Among 10 films that contain thorium, which one has a surface energy of 0.94 J/m², within 0.03 J/m²? Calculations with PET-OMat-S in UPET check one candidate at a time.

The table below gives the mean nearest-neighbour distance for each candidate. The values come from earlier calculations.

```
candidate,crystal structure,film,mean nearest-neighbour distance (Å)
ThSbTe(100),P4/nmm,10.9 Å,3.19
ThAg2(10-11),P6/mmm,10.3 Å,2.93
ThWB4(010),Cmmm,9.6 Å,2.04
ThPdSn(110),half-Heusler,7.1 Å,2.85
ThInNi(10-10),P-62m,6.3 Å,2.78
ThBi2(100),P4/nmm,6.8 Å,3.26
ThRu2Ge2(100),I4/mmm,4.2 Å,2.55
ThN(001),rock salt,12.8 Å,2.50
ThGaRh(10-10),P-62m,18.4 Å,2.77
Th3Ge2(101),P4/mbm,3.6 Å,2.92
```

Earlier results for films that contain thorium help here. In these, the surface energy is mostly lower when the mean nearest-neighbour distance is larger.

1. First candidate: ThGaRh(10-10). Result: 1.27 J/m².
2. The value is too high. A larger mean nearest-neighbour distance should help, so we try ThSbTe(100) (3.19 Å). It gives 0.72 J/m².
3. The last two results give a straight line. The target lies at a mean nearest-neighbour distance of about 3.02 Å. Of the candidates left, ThAg2(10-11) is closest (2.93 Å). It gives 0.93 J/m².

This is the crystal we were looking for.